The aim is to find, among 14 crystals of four elements, one with a Debye temperature of 470.7 K to within 20.0 K. Each candidate is calculated in turn with PET-OMAD-S in UPET 0.3.1. Earlier calculations give the volume per atom of each candidate:

<table>
<tr><th>candidate</th><th>structure</th><th>volume per atom (Å³)</th></tr>
<tr><td>GeSnTeSe</td><td>R3m</td><td>26.31</td></tr>
<tr><td>Mg2BeCd2Te5</td><td>R3m</td><td>31.37</td></tr>
<tr><td>AlWAsC</td><td>P3m1</td><td>16.06</td></tr>
<tr><td>TiAl3WSn</td><td>Fdd2</td><td>19.27</td></tr>
<tr><td>Ta3Mo3C5N</td><td>P2</td><td>10.62</td></tr>
<tr><td>MgCu2GeSe4</td><td>I-4</td><td>22.25</td></tr>
<tr><td>ZnAl4CdSe8</td><td>C2</td><td>24.41</td></tr>
<tr><td>MgZn3W4N8</td><td>C2/m</td><td>9.76</td></tr>
<tr><td>CaMgMo2N6</td><td>Cm</td><td>13.83</td></tr>
<tr><td>PtIrSiGe</td><td>Pm</td><td>15.07</td></tr>
<tr><td>TiTaVC2</td><td>R3m</td><td>11.36</td></tr>
<tr><td>Mg2ZnCd2Te5</td><td>R3m</td><td>32.60</td></tr>
<tr><td>Y2Sc4InN7</td><td>Cm</td><td>12.25</td></tr>
<tr><td>CdHg5Te3S3</td><td>P3m1</td><td>29.78</td></tr>
</table>

The choice is guided by earlier results for crystals of four elements: where the volume per atom is larger, the Debye temperature is mostly lower.

Starting with TiAl3WSn, we obtain 341.4 K.

This is too low, so the next candidate has a smaller volume per atom: CaMgMo2N6, with 13.83 Å³. It gives 460.3 K.

This crystal falls within the tolerance and is therefore the match. The search took two runs.